Our aim is a crystal with a mean nearest-neighbour distance of 2.772 Å, within 0.030 Å, among 17 crystals of two elements. We calculate candidates one after the other with optPBE-vdW in VASP. The following table gives the known mean atomic mass for each candidate.

\begin{tabular}{lr}
\hline
candidate & mean atomic mass (u) \\
\hline
HgF (I4/mmm) & 110 \\
SiSn (R-3m) & 73 \\
MnAl2 (P4/mmm) & 36 \\
PbO (rock salt) & 112 \\
FeNi (P4/mmm) & 57 \\
WS2 (R3m) & 83 \\
Al3Ru2 (P-3m1) & 57 \\
ScN (P4\_2/mnm) & 29 \\
Al3Ni2 (P-3m1) & 40 \\
SiGe (R-3m) & 50 \\
Te2C (P4\_2/mnm) & 89 \\
CO (zinc blende) & 14 \\
CdO (rock salt) & 64 \\
MnIn2 (P4/mmm) & 95 \\
PbO (CsCl type) & 112 \\
NbS2 (CdI2 type) & 52 \\
SnI3 (R-3) & 125 \\
\hline
\end{tabular}

The search relies on earlier results for crystals of two elements, in which a higher mean atomic mass mostly comes with a larger mean nearest-neighbour distance.

The first candidate is SiSn, and its mean nearest-neighbour distance comes out at 2.587 Å. We are below the target and move to a higher mean atomic mass: MnIn2, at 95 u, yields 2.779 Å. This is the crystal in question, and the search ends after two runs.